To determine the biaxial strain in the (001) plane at which MgAlGaO4 (Imma) attains a volume per atom of 10.222 Å³, within 0.020 Å³, a series of PET-OMAD-S calculations was carried out in UPET. Calculations are available only at -1.5, 0, +1.5 and +3 %, so the search is confined to these settings.

The first calculation, at −1.5 %, gives 9.866 Å³. Because stretching a crystal usually gives it more volume, a result that is too low points to the side of the range where +1.5 % lies, and the run at that setting gave 10.115 Å³. From the last two runs, a linear estimate puts the target at roughly +2.8 %. The closest setting that can be used is +3 %, where the value is 10.214 Å³. This is close enough to the target of 10.222 Å³, and the search ended after three runs.